The aim was to find the pressure at which the density of ScGe3H3O6 (R3m) reached 3.5 g/cm³, within 0.1 g/cm³. This was done with r2SCAN calculations in VASP. The calculations were restricted to the settings 0, 1.5, 3 and 6 GPa, and no other values were accessible.

The first run, at 6 GPa, gave 3.9 g/cm³.

The result up to this point had been too high. As pressure raises the density, 3 GPa lay on the side that should correct this, and it gave 3.7 g/cm³.

Drawing a straight line through the last two results placed the target near 0.0 GPa. The closest setting available was 0 GPa, and it gave 3.3 g/cm³.

A linear estimate from the last two runs put the target at about 1.5 GPa, so the next run was made at the nearest available setting, 1.5 GPa. It gave 3.5 g/cm³.

The result lay within the tolerance of the target, so the search for 3.5 g/cm³ was complete after four runs.